Screening crystals of space group I4mm that contain carbon by density of states near the Fermi level

Among 12 crystals of space group I4mm that contain carbon, I looked for one with a density of states near the Fermi level of 2.330 states/eV per atom, within 0.010 states/eV per atom. I calculated the density of states near the Fermi level with PBEsol in VASP 6.6.1, one candidate at a time.

From earlier calculations I already have the mean nearest-neighbour distance of every candidate. They are listed here:

| candidate | mean nearest-neighbour distance (Å) |
|---|---|
| ZrCr2CN2 | 1.98 |
| Hf2MoC2N | 2.22 |
| Hf2Ti3CN4 | 2.11 |
| Ti2VC2N | 2.09 |
| Ta2NbSiC2 | 2.25 |
| W2MoSi3C3 | 2.00 |
| HfTi2C2N | 2.11 |
| Zr2HfCN2 | 2.27 |
| Ti2CrC2N | 2.07 |
| Ti2NbCN2 | 2.10 |
| NdBC | 1.76 |
| HfTa3NbC5 | 2.22 |

For crystals of space group I4mm that contain carbon, the earlier data suggest a pattern: the mean nearest-neighbour distance and the density of states near the Fermi level mostly move in opposite directions. So when I needed a lower density of states near the Fermi level, I looked at candidates with a larger mean nearest-neighbour distance. I started with HfTi2C2N, whose density of states near the Fermi level came out as 0.259 states/eV per atom. Since the result was too low, the next candidate needed a smaller mean nearest-neighbour distance. I chose NdBC, with 1.76 Å, and got 2.335 states/eV per atom. With this result within the tolerance, the search is over after two runs, and this is the crystal I was after.